Question: which of 12 crystals with the spinel structure that contain oxygen has a minimum optical phonon frequency of 176.20 cm⁻¹, within 4.00 cm⁻¹? Minimum optical phonon frequency was calculated one candidate at a time with PBEsol in the unnamed plane-wave code. The table lists the volume per atom for each candidate, from previous calculations.

| candidate | volume per atom (Å³) |
|---|---|
| ZnGa2O4 | 10.4 |
| MgIn2O4 | 12.8 |
| MnGa2O4 | 10.7 |
| ZnCr2O4 | 10.2 |
| Sc2ZnO4 | 11.7 |
| Ga2CdO4 | 11.4 |
| CdRh2O4 | 12.0 |
| Al2CoO4 | 9.4 |
| MgAl2O4 | 9.5 |
| MgRh2O4 | 11.1 |
| In2CdO4 | 13.9 |
| Na2MoO4 | 13.4 |

Earlier results for crystals with the spinel structure that contain oxygen show that those with a larger volume per atom mostly have a lower minimum optical phonon frequency. That guides the choice here.

The calculated minimum optical phonon frequency of ZnGa2O4, the first candidate, is 127.41 cm⁻¹. Since the value is too low, a smaller volume per atom is needed. Al2CoO4, with 9.4 Å³, gives 188.71 cm⁻¹. Linear estimate from the last two points: volume per atom about 9.6 Å³. Nearest candidate left: MgAl2O4 at 9.5 Å³. Result: 254.24 cm⁻¹. MgAl2O4 breaks the expected trend, which shows that volume per atom does not account for everything. Since the value is too high, a larger volume per atom is needed. ZnCr2O4, with 10.2 Å³, gives 175.08 cm⁻¹. This crystal meets the target within the tolerance. Total: four runs.